Among 15 crystals that contain aluminium, which reaches a net spin moment per atom of 1.513 μB to within 0.040 μB? Unnamed-code calculations with PBE, one candidate at a time, will tell.

Previous calculations provide the density of states near the Fermi level for each candidate, shown in the table.

```
candidate   structure  DOS within 0.2 eV of the Fermi level (states/eV per atom)
Al2CoNi       Heusler                                                       0.56
TiAl2Ir        I4/mmm                                                       0.78
AlInCuO4          R3m                                                       0.40
Al2Fe6C        P4/mmm                                                       0.74
Al2CoPt        P4/mmm                                                       0.32
Al2Co6C        P4/mmm                                                       0.96
AlFe3           Fm-3m                                                       0.89
TiNbAl2Co4       R-3m                                                       0.44
TiAl2BiO6          R3                                                       0.51
Al2CoNi        P4/mmm                                                       0.46
AlFe6BiN2       Fm-3m                                                       0.71
MnAl2Ag        P4/mmm                                                       0.45
YTiAl2O6       P4/mmm                                                       0.23
MnAl2Co        P4/mmm                                                       0.43
Al2CoRh        P4/mmm                                                       0.33
```

Guide for the choice: in earlier results for crystals that contain aluminium, the net spin moment per atom was mostly larger where the density of states near the Fermi level was higher.

YTiAl2O6 comes first and gives 0.100 μB. Below the target. Next is AlFe3, whose density of states near the Fermi level is higher at 0.89 states/eV per atom, with a result of 1.493 μB. This crystal matches the target value 1.513 μB, so the search stops after two runs.